Our aim was to identify, among 11 crystals of space group I4/mmm, a crystal with a mean nearest-neighbour distance of 2.76 Å to within 0.01 Å. Each candidate's mean nearest-neighbour distance was calculated in turn with OFR2 in VASP. The mean atomic mass of every candidate is already known and is listed in the table below.

| candidate | mean atomic mass (u) |
|---|---|
| Ta2Cu3 | 110.51 |
| Nb7W | 104.27 |
| TiAl4Cu | 36.56 |
| Ta2Ag3 | 137.10 |
| TaNi3 | 89.26 |
| TaNb7 | 103.91 |
| VNi3 | 56.76 |
| LaN2 | 55.64 |
| TaAl3 | 65.47 |
| Nb7V | 87.66 |
| Nb7Mo | 93.29 |

For crystals of space group I4/mmm, previous results indicate that the mean nearest-neighbour distance tends to be larger where the mean atomic mass is higher, and the choice of the next candidate followed this trend.

1. Our starting point was LaN2, for which the calculation gave 1.70 Å.
2. Since the value lay below the target, the next candidate was Ta2Cu3, which has a higher mean atomic mass of 110.51 u, and its calculation returned 2.63 Å.
3. With the value below the target, we moved to Ta2Ag3, whose mean atomic mass of 137.10 u is higher, and found 2.82 Å.

After three runs, the search closes without finding the crystal it was looking for. The rule behind the search, applied to the results so far, calls for a mean atomic mass between 110.51 u and 137.10 u, but no candidate that remains untried lies within those bounds. Of the crystals computed, Ta2Ag3 came closest, with 2.82 Å.